The question addressed here is what biaxial strain in the (100) plane gives HfAl3 (I4/mmm) a mean nearest-neighbour distance of 2.8433 Å, to within 0.0008 Å. Each step is a calculation with PBE, carried out in Quantum ESPRESSO 7.5. The available settings are limited to 0, +0.75, +1.5 and +2.25 %.

The first run, at 0 %, gives 2.8287 Å. It is known that stretching a crystal usually moves its atoms apart. As the value at this point was too low, +0.75 % was chosen next and returned 2.8335 Å. On a straight-line estimate the target falls at about +2.28 %, so the next run is at the nearest setting, +2.25 %. It gives 2.8437 Å. This is within the tolerance of the target, so the search ends here.